### Which of the crystals of space group R-3m has the required longitudinal speed of sound

Which of 12 crystals of space group R-3m has a longitudinal speed of sound of 6.71 km/s, within 0.20 km/s? We calculated the longitudinal speed of sound for one candidate at a time with PET-OMat-S in UPET 0.3.1. Previous calculations provide the mean nearest-neighbour distance for every candidate, listed below.

```
candidate  mean nearest-neighbour distance (Å)
K4BeSb2                                  3.036
Zr3TaN4                                  2.260
In2TeS                                   2.956
Nb2SiC                                   2.340
Cu2SO                                    2.229
Zr2Ru3N5                                 2.163
NiAg                                     2.708
CoPt3Si8                                 2.418
YSc4N5                                   2.290
VMoN2                                    2.097
ScTlSe2                                  2.885
La2Al3Ru                                 2.958
```

For crystals of space group R-3m, earlier results show that a larger mean nearest-neighbour distance mostly goes with a lower longitudinal speed of sound. The choice of candidate follows this.

First up is Zr2Ru3N5: its longitudinal speed of sound comes out at 7.43 km/s.

That is too high, so next is a crystal with a larger mean nearest-neighbour distance: Zr3TaN4, at 2.260 Å. It gives 6.82 km/s.

This crystal matches the target of 6.71 km/s, and the search stops.